The question is which of 14 crystals of three elements has a minimum direct gap of 1.9 eV, within 0.2 eV. I calculated the minimum direct gap one candidate at a time with HSE03 in the unnamed plane-wave code. All geometries had been relaxed with PBEsol before I ran these calculations.

I started from the mean atomic mass, which is known for all candidates:

```
candidate     structure  mean atomic mass (u)
ZnAl2O4          spinel                 26.19
SrCa2F6           P-3m1                 31.31
HfSeO      half-Heusler                 91.15
Mg5Cd2O7           C2/m                 32.74
TiSiO4             Cmmm                 23.32
LiHO                R3m                  7.98
AlBiO3              R-3                 56.79
Ca3MgO4          P4/mmm                 26.07
Mg7ZnSe8           Cmmm                 54.21
Pb2SeS             R-3m                131.36
MgCd4O5              Cm                 55.39
ZrHf3O8            Pmm2                 62.89
TaAlO4           Cmc2_1                 45.32
BaZrS3         P6_3/mmc                 64.95
```

In earlier results for crystals of three elements, the ones with a higher mean atomic mass mostly had a smaller minimum direct gap, which is what I used here.

I started with Mg5Cd2O7, which gives 3.8 eV. This is too high, so a crystal with a higher mean atomic mass is next: AlBiO3, with 56.79 u. It gives 4.3 eV. That result for AlBiO3 goes against the trend, so the mean atomic mass alone doesn't decide it. I continued from this point. With the value too high, the next candidate is HfSeO, with a higher mean atomic mass (91.15 u). It yields 1.8 eV. This crystal is the one I was searching for.